Target refractive index at 193 nm for PbSe (rock salt): search over share of Pb replaced by Zn

For PbSe (rock salt), the share of Pb replaced by Zn giving a refractive index at 193 nm of 0.82 within 0.03 is located by calculations with r2SCAN in VASP 6.6.1. Calculations are available only at the following settings: 0, 25, 50, 75 and 100 %.

Run 1 is made at 50 % and gives 1.12. Too high so far. The direction cannot be inferred from a single run, so the next run is at 0 %, with a result of 0.82. The result agrees with the target of 0.82 within the tolerance, so no further runs were made.